The goal is to find, among 8 arsenic-doped crystals that contain phosphorus, one with a substitution energy of 0.74 eV to within 0.10 eV. We compute the substitution energy candidate by candidate, using MACE-MPA-0 in MACE. So we start from what earlier calculations give for the change in volume per atom of each candidate:

| candidate | crystal structure | defect | change in volume (%) |
|---|---|---|---|
| NbP | I4_1md | As-doped, cell of 36 atoms | 0.7 |
| CuPN2 | I-42d | As-doped, cell of 40 atoms | 4.5 |
| MgRh6P4 | P-6m2 | As-doped, cell of 33 atoms | 0.9 |
| CeOs4P12 | Im-3 | As-doped, cell of 34 atoms | 0.8 |
| Li3PO4 | Pmn2_1 | As-doped, cell of 32 atoms | 2.0 |
| MgCdPI | P3m1 | As-doped, −1% biaxial strain in the (0001) plane, cell of 36 atoms | 0.4 |
| Li3P | P6_3/mmc | As-doped, +2% biaxial strain in the (0001) plane, cell of 72 atoms | 0.2 |
| InPd5P | P4/mmm | As-doped, cell of 28 atoms | 1.1 |

So for arsenic-doped crystals that contain phosphorus, earlier results say the change in volume per atom and the substitution energy mostly rise together. A larger change in volume per atom tends to mean a higher substitution energy, and we pick on that basis. We start with As-doped Li3PO4, whose substitution energy comes out as 3.89 eV. The result exceeds the target, and the search turns to a smaller change in volume per atom. The choice is As-doped MgCdPI, at 0.4 %, which yields 0.06 eV. From a straight line through the last two results, we'd want a change in volume per atom around 0.7 %. That points to As-doped NbP (0.7 %), with a result of 0.71 eV. The crystal As-doped NbP meets the target with 0.71 eV, after three runs.